For HfSiO4 (P-3m1), which pressure brings the lattice parameter a to 5.527 Å, give or take 0.003 Å? We find out by running PBE in VASP 6.6.1. Calculations can be done at 0, 0.5, 1 and 2 GPa and at no other settings.

The first run, at 0 GPa, gives 5.552 Å.

The current value is too high. From physics, pressure usually shortens the lattice parameters, so the search moves on to 0.5 GPa. The result is 5.539 Å.

The last two runs, joined by a straight line, point to roughly 0.96 GPa. We take 1 GPa, the nearest option, which gives 5.526 Å.

This lands close enough to 5.527 Å, and we stop.